The task is to determine the biaxial strain in the (110) plane at which the minimum direct gap of PbTiO3 (I4/m) reaches 4.494 eV, within 0.004 eV. This is addressed by calculations with PBE0 in the unnamed code. Structural relaxation was carried out in advance with PBE, not with the method used for the values reported here. Only the following settings can be evaluated: -2.25, -1.5, -0.75 and 0 %.

The starting point is −1.5 %. The result there is 4.468 eV.

This is below the target. As a single run does not show in which direction to move, a second run is made at 0 %. It gives 4.414 eV.

Drawing a straight line through the two most recent results gives an estimate of about −2.22 %. At −2.25 %, the nearest setting available, the value is 4.494 eV.

The result is close enough to the target, and the search stops after three runs.